Which of these 11 crystals that contain lanthanum reaches a formation energy of -3.24 eV/atom (within 0.10 eV/atom)? We check one candidate after another with PBEsol calculations in Quantum ESPRESSO 7.5.

From previous calculations, we already know the mean nearest-neighbour distance of every candidate. They are listed below.

```
candidate      structure  mean nearest-neighbour distance (Å)
La2HfZnO6          Fm-3m                               2.1690
NaLaTi2Se6        P4/mmm                               2.6517
La2YScBe4O10          P1                               1.7522
LaSn3         Cu3Au type                               3.3451
NaLaTiNbO6         F-43m                               2.1123
Ca2LaPC             P4mm                               2.4661
LiLaSO            P4/nmm                               2.3902
LiLaV2O7           I-4m2                               1.8999
LaSc3As4           Pm-3m                               2.8155
LaAl2BiO6          I-42m                               2.0148
La2O3             P6/mmm                               2.4372
```

In earlier results for crystals that contain lanthanum, the crystals with a higher formation energy were mostly the ones with a larger mean nearest-neighbour distance, so we use the mean nearest-neighbour distance to guide the search.

1. The first candidate, Ca2LaPC, gives -0.45 eV/atom.
2. The result is above the target, so we move to a smaller mean nearest-neighbour distance and try La2YScBe4O10, at 1.7522 Å. It gives -3.16 eV/atom.

This crystal meets the target of -3.24 eV/atom within the tolerance, and the search ends.